Let me now determine at which pressure the volume per atom of Cs2SnCl6 (Fm-3m) equals 26.162 Å³ to within 0.300 Å³. I calculate it with PBEsol, running Quantum ESPRESSO. My calculations are limited to the following settings: 0, 1.5, 3, 4.5 and 6 GPa.

Starting at 0 GPa, I find 30.745 Å³.

Since the value is too high and pressure lowers the volume per atom, I shift to 3 GPa. The result there is 26.261 Å³.

This is close enough to the target of 26.162 Å³, and the search ends after two runs.